### Adjustment of biaxial strain in the (0001) plane to reach a target band gap in ZrPCl (P3m1)

The aim is to determine at which biaxial strain in the (0001) plane the band gap of ZrPCl (P3m1) reaches 2.411 eV, within 0.020 eV. This is addressed with calculations at the G0W0@PBE level in ABINIT 10.8.3. The crystal structures had been relaxed with PBE+D3(BJ) beforehand. Calculations are available only at -2.4, -1.2, 0, +1.2 and +2.4 %.

The search begins at 0 %, where the result is 2.314 eV. The value lies below the target, but with only one point the direction in which to proceed is undetermined. A run at +1.2 % gives 2.403 eV. This is within the tolerance of the target, and the search ends here.